# Which of the crystals of four elements has the maximum zone-centre phonon frequency without LO shift I am after

Question for this entry: which of the 12 crystals of four elements reaches a maximum zone-centre phonon frequency without LO shift of 311 cm⁻¹ (within 20 cm⁻¹)? Each candidate gets its own SevenNet-l3i5 calculation in SevenNet. I collected the bulk modulus of the candidates from earlier calculations:

| candidate | bulk modulus (GPa) |
|---|---|
| PtIr3SiGe3 (Pm) | 172.75 |
| AlGa2In2Sb5 (Imm2) | 33.92 |
| PdRu3Si3Ge (Pm) | 171.92 |
| Cu2AgAuSn4 (P3m1) | 67.81 |
| MgGa2Se2S2 (C2) | 35.02 |
| GaCoCuSb (Pmc2_1) | 94.59 |
| HfGe2SnO8 (Cmm2) | 195.23 |
| Li6AsPO8 (P23) | 63.38 |
| RbSrFe4As4 (C2/m) | 61.42 |
| ZrHfTiN3 (P3m1) | 255.38 |
| NbAlMoC (P-6m2) | 157.38 |
| Ni3PtSiGe3 (Pm) | 147.44 |

Earlier results for crystals of four elements show that those with a higher bulk modulus mostly have a higher maximum zone-centre phonon frequency without LO shift. I use this to choose the next candidate.

I started with RbSrFe4As4 and got 277 cm⁻¹. The result is below the target, so I picked Cu2AgAuSn4, with a higher bulk modulus of 67.81 GPa. Result: 184 cm⁻¹. Against the rule of thumb, Cu2AgAuSn4 took the result further from the target, which shows the bulk modulus is not all that matters. To bring the value up I chose GaCoCuSb, whose bulk modulus of 94.59 GPa is higher. Its result is 215 cm⁻¹. By a straight line through the last two points, the target lies at a bulk modulus of about 177.52 GPa. Of the candidates left, PtIr3SiGe3 is closest with 172.75 GPa. It gives 344 cm⁻¹. The linear estimate from the last two results is a bulk modulus of about 152.76 GPa. The closest remaining candidate is NbAlMoC, at 157.38 GPa, which gives 522 cm⁻¹. NbAlMoC went the wrong way, contrary to the rule of thumb. Clearly the bulk modulus is not the only factor. To bring the value down I chose Ni3PtSiGe3, whose bulk modulus of 147.44 GPa is lower. Its result is 315 cm⁻¹. Good enough: this crystal meets the target, and it took six runs.